PBEsol+U calculations in SIESTA are used to find the share of Ti replaced by Hf at which the volume per atom of Ba2SrTi3O9 (Cmmm) equals 13.62 Å³ to within 0.08 Å³. Runs are available at 0, 33.3, 66.7 and 100 % and at no other settings.

The search opens with a run at 100 %, which gives 14.15 Å³. With the first run at a limit of the range and its value too high, the remaining choices all lie on one side. The run at 66.7 % yields 13.61 Å³. That is within the tolerance, and the search stops here, after two runs in total.